**Candidates among crystals that contain magnesium for a set phonon-limited hole mobility at 300 K**

Among 12 crystals that contain magnesium, we look for one with a phonon-limited hole mobility at 300 K of 20 cm²/(V s) ± 4 cm²/(V s). Candidates are calculated one by one with r2SCAN in VASP. Mobilities combine HSE06 bands (VASP) with GGA electron–phonon couplings (Quantum ESPRESSO). The table lists the band gap of each candidate, taken from earlier calculations.

\begin{tabular}{lr}
\hline
candidate & band gap (eV) \\
\hline
BaMg2As2 (I4/mmm) & 0.948 \\
MgTe (wurtzite) & 3.159 \\
LiMgP (half-Heusler) & 1.904 \\
MgZnSe2 (R3m) & 2.236 \\
MgHfN2 (R-3m) & 1.641 \\
MgZrInIr (F-43m) & 0.880 \\
MgSnPbS3 (P3m1) & 0.348 \\
SrMg2Sb2 (P-3m1) & 1.329 \\
MgZn2SeS2 (I-4m2) & 2.595 \\
MgZrAlIr (F-43m) & 1.154 \\
MgZrTlIr (F-43m) & 0.791 \\
MgCdS2 (P-4m2) & 2.630 \\
\hline
\end{tabular}

The choice follows a trend from earlier results for crystals that contain magnesium: where the band gap is larger, the phonon-limited hole mobility at 300 K is mostly lower. For MgZnSe2, the first candidate, the calculated phonon-limited hole mobility at 300 K is 33 cm²/(V s). Since the value exceeds the target, we pick MgZn2SeS2, with a larger band gap of 2.595 eV. Its result is 34 cm²/(V s). Contrary to what its band gap suggests, the value for MgZn2SeS2 moved away from the target. Factors other than the band gap matter, and the search goes on. To bring the value down, the next choice has a larger band gap: MgCdS2, with 2.630 eV, giving 19 cm²/(V s). With this result, the crystal fits the target of 20 cm²/(V s), and no further candidates are needed. The search took three runs.